# Search among crystals of space group Cmmm for a target formation energy

We searched 16 crystals of space group Cmmm for one with a formation energy of -1.0279 eV/atom (within 0.1000 eV/atom). Candidates were calculated one after another with PBE in the unnamed plane-wave code. The candidates and their already known mean atomic masses were as follows.

```
candidate  mean atomic mass (u)
ZrSiO4                    30.55
W2MoSe9                   97.86
YIn3N4                    61.17
LaGa2Ni                   84.26
Al6CoRh5                  61.28
W3MoSi8                   72.68
MnCrO4                    28.49
In2CuAu                  122.54
Zr2SiGeO8                 34.26
WMoSi4                    65.36
Si3PbO8                   34.95
BaSrPb2O6                 73.53
Fe2Co3Pt                  80.59
Li7Ge2                    21.54
YAl3N4                    28.23
TaSO                      76.34
```

The choice followed earlier results for crystals of space group Cmmm, in which a higher mean atomic mass was mostly accompanied by a higher formation energy.

The search began with In2CuAu. Its formation energy was -0.0546 eV/atom. The value was above the target. We moved to a lower mean atomic mass and took W2MoSe9 (97.86 u), which gave 0.1346 eV/atom. Against the rule of thumb, W2MoSe9 took the result further from the target. The mean atomic mass alone did not decide it, and we continued. Since the result was too high, we chose Al6CoRh5, with a lower mean atomic mass (61.28 u). Its result was -0.9877 eV/atom. The result was within the tolerance, and the search ended with this crystal.